Which biaxial strain in the (0001) plane gives Au3Pt2 (R-3m) a density of 19.880 g/cm³, within 0.040 g/cm³? We find out by calculation with PBEsol in the unnamed plane-wave code. Runs are available only at -2, -1, 0, +1 and +2 %.

The search starts at 0 %, which gives 20.203 g/cm³. At this point the value is too high. A known fact helps here: stretching a crystal usually lowers its density. It points the search toward +1 %. The value for +1 % is 20.033 g/cm³. Fitting a straight line to the last two runs gives about +1.9 %. So the next run is at +2 %. It gives 19.874 g/cm³. The result is close enough to 19.880 g/cm³. The search is complete after three runs.

For reference, the next table gathers all of these runs in the order in which they were done.

| strain (%) | density (g/cm³) |
|---|---|
| 0 | 20.203 |
| 1 | 20.033 |
| 2 | 19.874 |